## Which of the crystals that contain nitrogen has the wanted mean nearest-neighbour distance

Using WC in GPAW, I went through 13 crystals that contain nitrogen one at a time to find one with a mean nearest-neighbour distance of 1.965 Å, allowing 0.030 Å. The table below gives the known mean atomic mass of each candidate.

| candidate | structure | mean atomic mass (u) |
|---|---|---|
| ScAl2Ga3N6 | P-4m2 | 32.7 |
| ScGaN2 | P4/mmm | 35.7 |
| LaN | rock salt | 76.5 |
| ZrInN2 | P4/mmm | 58.5 |
| Al3P2N | I-4m2 | 26.2 |
| NbN | WC type | 53.5 |
| Nb2CN | P-6m2 | 53.0 |
| Hf4Al2CN | P-3m1 | 99.2 |
| CaTaNO2 | P4mm | 53.4 |
| BNO4 | I-4 | 14.8 |
| YGa2N3 | P-3m1 | 45.1 |
| InBN2 | P3m1 | 38.4 |
| GaBSbN | P3m1 | 54.1 |

For crystals that contain nitrogen, a higher mean atomic mass had mostly gone with a larger mean nearest-neighbour distance in earlier results. I chose candidates with that in mind.

First I calculated LaN. Its mean nearest-neighbour distance was 2.628 Å. That was too high, so I took a crystal with a lower mean atomic mass next: ScGaN2, with a mean atomic mass of 35.7 u. It gave 2.184 Å. The last two points, on a straight line, pointed to a mean atomic mass of about 15.6 u. Among the remaining crystals, BNO4 with 14.8 u was closest. It gave 1.393 Å. A linear estimate from the previous two results put the target at a mean atomic mass near 29.9 u. Next was ScAl2Ga3N6, whose mean atomic mass of 32.7 u was the closest left, and it came out at 1.952 Å. That was within the tolerance of the target, so this crystal was the one I was looking for.